### Search over biaxial strain in the (0001) plane for a set volume per atom of CoNiMo2P2 (P-62m)

The volume per atom of CoNiMo2P2 (P-62m) should come to 12.201 Å³ (tolerance 0.010 Å³). The biaxial strain in the (0001) plane is varied, and each setting is calculated with PBE in VASP. Calculations are limited to -1, -0.5, 0, +0.5 and +1 %.

First run at 0 %: 12.274 Å³.

So far the value is too high. Known from physics: stretching a crystal usually gives it more volume. Next run uses -0.5 % and gives 12.207 Å³.

This meets the target of 12.201 Å³. Search ends.